Among 13 crystals that contain tantalum, one is sought whose density of states near the Fermi level equals 0.237 states/eV per atom, to within 0.020 states/eV per atom. Candidates are calculated one after another with r2SCAN, using the unnamed plane-wave code.

The mean atomic mass of each candidate is already known and is listed in the following table.

| candidate | structure | mean atomic mass (u) |
|---|---|---|
| TaW2CN2 | P-6m2 | 98.1 |
| ZrTaVN3 | P-6 | 60.9 |
| Ta2NbC3 | I4/mmm | 81.8 |
| HfTaSi2 | P2_1/m | 103.9 |
| ZrTaC2 | P4/mmm | 74.0 |
| TiTaSi4 | F222 | 56.9 |
| TaVSi2As2 | P4mm | 73.0 |
| TaCoSi2 | Pmmm | 74.0 |
| TaAu2 | I4/mmm | 191.6 |
| Ta3Nb2N5 | P-6m2 | 79.9 |
| TaPdSi | P-62m | 105.2 |
| TaVWC2 | R3m | 88.0 |
| HfTaN2 | P-6m2 | 96.9 |

In crystals that contain tantalum, a higher mean atomic mass has usually been associated with a higher density of states near the Fermi level. This observation, limited to crystals that contain tantalum, guides the order in which candidates are examined. The initial candidate, TaVWC2, gives a value of 0.591 states/eV per atom. Because this value is above the target, the next calculation concerns TiTaSi4, whose mean atomic mass is lower, at 56.9 u. It returns 0.242 states/eV per atom. The result matches the target of 0.237 states/eV per atom, so this crystal is the one sought, found after two runs.